**Finding a target density among crystals that contain sulfur**

Which of 8 crystals that contain sulfur has a density of 6.195 g/cm³, within 0.100 g/cm³? The density was calculated with LDA+SOC in VASP, one candidate at a time. The table below gives the mean atomic mass of each candidate, which is known beforehand.

```
candidate            mean atomic mass (u)
SnS (rock salt)                      75.4
Li2S (antifluorite)                  15.3
SnS2 (P4_2/nmc)                      60.9
HfS2 (CdI2 type)                     80.9
SnS2 (CdI2 type)                     60.9
SiS2 (P4_2/nmc)                      30.7
GeS2 (P4_2/nmc)                      45.6
PbS2 (P4_2/nmc)                      90.4
```

Earlier results for crystals that contain sulfur show that those with a higher mean atomic mass mostly have a higher density. This guides the choice of the next candidate. Starting with Li2S, the calculated density is 1.747 g/cm³. The value falls short, which points to a crystal with a higher mean atomic mass. Next is PbS2 (90.4 u), giving 6.144 g/cm³. This crystal meets the target of 6.195 g/cm³ and is the one we wanted. The search took two runs.